Which of 12 crystals that contain manganese has a density of 7.390 g/cm³, within 0.300 g/cm³? I calculate the density candidate by candidate with SevenNet-0 in SevenNet. Known beforehand is the mean atomic mass of each candidate, as listed here:

```
candidate  structure  mean atomic mass (u)
MnZn4S5       P6_3mc                 47.68
MnZnAl9W       P-6m2                 45.58
MnZnAl9Mo      P-6m2                 38.26
CaMnIrP2       I-4m2                 69.84
MnNi2Pd       I4/mmm                 69.69
MnAl2Ru       P4/mmm                 52.49
MnCo2Pb      Heusler                 95.00
MnPt          P4/mmm                125.01
Ca2VMnO6      P4/mmm                 28.20
CaMnS2           R3m                 39.78
MnHg       CsCl type                127.76
MnSb       NiAs type                 88.35
```

I guide the choice by a trend seen in earlier results for crystals that contain manganese: those with a higher mean atomic mass mostly have a higher density. The first candidate is MnPt, which gives 13.657 g/cm³. With the result above the target, I go to a lower mean atomic mass and calculate CaMnIrP2 (69.84 u). It gives 7.534 g/cm³. With this crystal the target is met, and I end the search after two runs.